The task in this entry is to find, among 12 crystals that contain phosphorus, one whose mean nearest-neighbour distance is 2.397 Å within 0.020 Å. Each candidate is calculated separately with PET-OMat-S+D3(BJ) in UPET 0.3.1.

I list the candidates with their mean atomic mass, which is known in advance.

| candidate | mean atomic mass (u) |
|---|---|
| AlGaIn4As3P3 (Cm) | 72.8 |
| LiPN2 (I-42d) | 16.5 |
| Mg2PBr (R3m) | 39.9 |
| AlGa4As4P (Cm) | 63.7 |
| B4SbP3 (P-43m) | 32.2 |
| Na6AsPS8 (P-4) | 31.3 |
| AlGa2In2AsP4 (Cm) | 59.5 |
| Ga4In4Sb4As3P (P3m1) | 92.6 |
| Sc2PBrCl2 (P2/m) | 45.3 |
| SiGe5P8 (Cc) | 45.6 |
| Al2In4As3P3 (Cm) | 69.2 |
| In7Sb3As3P (P1) | 101.8 |

In earlier results for crystals that contain phosphorus, crystals with a higher mean atomic mass mostly had a larger mean nearest-neighbour distance. I rely on this when picking the next candidate. Beginning with SiGe5P8, I get 2.296 Å. The result stays under the target, so the next candidate should have a higher mean atomic mass. For AlGa2In2AsP4, with 59.5 u, I get 2.409 Å. This is the crystal I was looking for.